In this exercise, the effective electron mass of 8 crystals that contain antimony is calculated one at a time with TPSS in VASP until one comes within 0.02 mₑ of 0.30 mₑ. The crystal structures were relaxed beforehand with r2SCAN, a different method from the one used for these values.

Known from earlier calculations, the minimum direct gap of each candidate is given in the following table.

| candidate | minimum direct gap (eV) |
|---|---|
| Al2In3Sb5 (C2) | 0.52 |
| Al2Ga3Sb5 (C2) | 0.74 |
| Al2B3Sb5 (C2) | 1.33 |
| MgSiSb2O8 (Amm2) | 1.40 |
| Al5InSb5As (Cm) | 0.74 |
| TaSbO5 (Pmc2_1) | 1.08 |
| NaSbO2 (C2/c) | 1.50 |
| TaNb2SbO10 (Pm) | 2.28 |

The choice is guided by earlier results for crystals that contain antimony, where a larger effective electron mass is mostly found together with a larger minimum direct gap.

As a first candidate, Al2Ga3Sb5 gives 0.05 mₑ.

That is too low, so the next candidate should have a larger minimum direct gap: Al2B3Sb5, with 1.33 eV. It gives 0.30 mₑ.

Since the result lies within the tolerance, the search is over and this crystal is the one sought.